### Finding the pressure that gives ScInN2 (P4/mmm) the wanted lattice parameter c

At which pressure does the lattice parameter c of ScInN2 (P4/mmm) reach 4.617 Å, within 0.002 Å? I answer this question with PBE calculations in VASP 6.6.1. The settings at which I am able to carry out runs are 0, 1.5, 3 and 4.5 GPa.

My first run is at 3 GPa. The result is 4.631 Å. My result is too high at this point. Since pressure usually shortens the lattice parameters, the next setting should be 4.5 GPa. It gives 4.618 Å. The result is close enough to the target, so I end the search after two runs.